### Locating a target minimum direct gap among crystals of space group P3m1

Among 15 crystals of space group P3m1, one with a minimum direct gap of 1.815 eV to within 0.070 eV is sought. Each candidate in turn is calculated with PBEsol in FLEUR. All structures used here had first been relaxed with LDA. The following table gives the known mean atomic mass of every candidate.

```
candidate   mean atomic mass (u)
LuInN2                        79
LiBS2                         20
Al3BN4                        18
MgZnSeS                       50
Cd2TeSe                      108
Si3Ge                         39
In3BN4                        51
YAlGaN3                       38
GaInN2                        53
InAlN2                        42
GaBSbP                        58
Al3In3As5P                    69
MgZnO2                        30
GaB2SbAs2                     60
AlGa2P3                       43
```

The choice of candidates rests on earlier results for crystals of space group P3m1: in these, a higher mean atomic mass usually comes with a smaller minimum direct gap.

For LuInN2, the first candidate, the calculated minimum direct gap is 1.025 eV. The result is too low. The next candidate therefore has a lower mean atomic mass: GaB2SbAs2, at 60 u, which gives 0.160 eV. The rule of thumb fails for GaB2SbAs2, whose result lies further from the target. Other things besides the mean atomic mass matter, and the search continues. Since the value is too low, MgZnO2 is chosen next for its lower mean atomic mass of 30 u. It yields 1.795 eV. The value matches 1.815 eV within the tolerance, so this is the crystal sought.